Finding the biaxial strain in the (100) plane that gives BPO4 (I-4) a target isotopically pure lattice thermal conductivity at 300 K

To find the biaxial strain in the (100) plane that brings the isotopically pure lattice thermal conductivity at 300 K of BPO4 (I-4) to 41 W/(m K) (within 1 W/(m K)), I ran a series of PET-OMAD-S+D3(BJ) calculations with UPET. For this one, runs can be done at -1.5, 0, +1.5 and +3 % and nowhere in between.

I started at 0 %, which gives 49 W/(m K).
Too high, but a single run doesn't show the trend. A second run at −1.5 % gives 50 W/(m K).
Wrong direction. Trying the other side, at +1.5 %, gives 45 W/(m K).
A linear estimate from the last two runs says about +3.9 %. So the next run is at +3 %, the nearest available, giving 41 W/(m K).
That is within the tolerance, so the search stops here.